We want the biaxial strain in the (0001) plane at which Na2TaNbO6 (R3) has a minimum direct gap of 6.313 eV, give or take 0.006 eV, and find it with HSE06@PBE in GPAW. Structures were not relaxed in these runs but taken from a prior relaxation with PBE. Only the settings -2, -1, 0, +1 and +2 % are available for runs.

The first run, at 0 %, gives 6.263 eV. This is below the target. With only one point, the direction is not yet clear, so we try +2 % next, which gives 6.127 eV. From a straight line through the last two runs, the target should lie near -0.7 %. A run at -1 %, the nearest setting on offer, gives 6.300 eV. The direction was right but the step too short. A run further on, at -2 %, gives 6.315 eV. The result lies within the tolerance, which ends the search after four runs. Interpolated between the runs, the setting for exactly 6.313 eV is about -1.87 %.